Which of the crystals that contain oxygen has the wanted volume per atom?

Using r2SCAN+D3(BJ)-ATM in the unnamed code, we search 13 crystals that contain oxygen for one with a volume per atom of 10.7 Å³, allowing a deviation of 0.2 Å³. Candidates are calculated one at a time. The following table shows the known mean atomic mass of each candidate.

```
candidate  structure  mean atomic mass (u)
MoO2        fluorite                    43
AlGaO3          C2/m                    29
GaInO3        Cmc2_1                    47
BaCaTi2O6     P4/mmm                    37
InBrO           Fddd                    70
HfTiO4        P2_1/c                    48
CdMoTeO6     P-42_1m                    48
VO2         P4_2/mnm                    28
LaGaO3          R-3c                    51
GaInO3           R32                    47
BaTiAl2O6        R32                    34
AlCuO2      P6_3/mmc                    31
LuGaO3          R-3c                    59
```

Earlier results for crystals that contain oxygen show that those with a higher mean atomic mass mostly have a larger volume per atom. We use this to guide the choice of the next candidate.

1. The search starts with InBrO, which gives 17.8 Å³.
2. Since the result is above the target, we look for a lower mean atomic mass. AlCuO2, at 31 u, gives 9.8 Å³.
3. From a linear estimate, a mean atomic mass of about 35 u should hit the target. Of the remaining crystals, BaTiAl2O6 is closest at 34 u, and its result is 10.7 Å³.

That is close enough to 10.7 Å³, and the search among the crystals is complete.